### Search over biaxial strain in its plane for a target electron affinity of Tl4O3 (single layer)

For Tl4O3 (single layer), the question was at which biaxial strain in its plane its electron affinity would equal 3.520 eV, within 0.005 eV. It was answered with HSE06@PBE calculations run in GPAW 26.7.0. All crystal structures came from an earlier relaxation with PBEsol. The settings open to the runs were limited to -2, -1, 0, +1 and +2 %.

A first run was made at 0 %, giving 3.503 eV. The result lay below the target, and a second point was needed to find the direction. At +2 % the value was 3.539 eV. From the last two runs, a linear estimate placed the target near +0.9 %. The closest setting that could be used was +1 %, where the value was 3.529 eV. The search ended without a match. Settings 0 % and +1 % are neighbours, and their results bracketed 3.520 eV, yet both fell outside the tolerance. +1 % came closest at 3.529 eV, and linear interpolation placed the target near +0.7 %.

The runs described above are collected in the table below, in the order in which they were performed.

| strain (%) | electron affinity (eV) |
|---|---|
| 0 | 3.503 |
| 2 | 3.539 |
| 1 | 3.529 |